**Finding the strain along [100] under uniaxial stress at which MgSiO3 (Pnma) reaches a target minimum direct gap**

The minimum direct gap of MgSiO3 (Pnma) depends on the strain along [100] under uniaxial stress. Using LDA in CP2K, we search for the setting that brings it to 5.938 eV, within 0.010 eV. Only the settings -0.75, 0, +0.75 and +1.5 % can be used in the calculations.

At -0.75 %, the calculation yields 6.086 eV. An initial value above the target, obtained at the limit of the range, left settings on only one side to try. Next was +0.75 %: 5.944 eV. The search ends here after two runs: +0.75 % gives 5.944 eV, which meets the target.